The aim is to find which of 13 crystals of space group I-4m2 has a volume per atom of 15.96 Å³ to within 0.50 Å³. Candidates are taken one at a time and calculated with PET-MAD-S 1.6 in UPET 0.3.1.

Below are the candidates together with their known mean atomic mass.

| candidate | mean atomic mass (u) |
|---|---|
| MgZn4Te3Se2 | 83 |
| ZnHg6S7 | 107 |
| YSnSbS4 | 65 |
| ZrWO4 | 57 |
| LaTaO4 | 64 |
| LuSc2AlN4 | 43 |
| In2CuSbS2 | 80 |
| V3W2C5 | 58 |
| Au4BrN | 147 |
| TaAl2Ni | 73 |
| Ga5As4P | 68 |
| LaTa2AgO7 | 66 |
| ZrTiSe4 | 76 |

To choose among the candidates, we relied on a trend seen in earlier results for crystals of space group I-4m2: a higher mean atomic mass mostly comes with a larger volume per atom.

For LuSc2AlN4, the first candidate, the calculated volume per atom is 11.14 Å³. The last result falls short, so we go to LaTaO4, where the mean atomic mass is higher (64 u). The calculation gives 16.16 Å³. This crystal is the one the search was after. Finding it took two runs in total.